**Target mean nearest-neighbour distance of Si5Ge6Sn (P-4m2): search over the shear strain between [110] and [001]**

At which shear strain between [110] and [001] does Si5Ge6Sn (P-4m2) reach a mean nearest-neighbour distance of 2.4283 Å, within 0.0006 Å? This is answered with PBEsol calculations in VASP 6.6.1. Only the settings 0, +1.12, +2.25 and +3.38 % are available for calculation.

Starting at 0 %, the result is 2.4327 Å. At the starting setting, which lies at one end of the range, the value came out too high. All remaining candidates lie on one side of this setting. Of these, +2.25 % was run next. Its result is 2.4247 Å. From a straight line through the last two results, the target lies at about +1.2 %. The next run is at +1.12 % and gives 2.4286 Å. This is within the tolerance. The search is complete.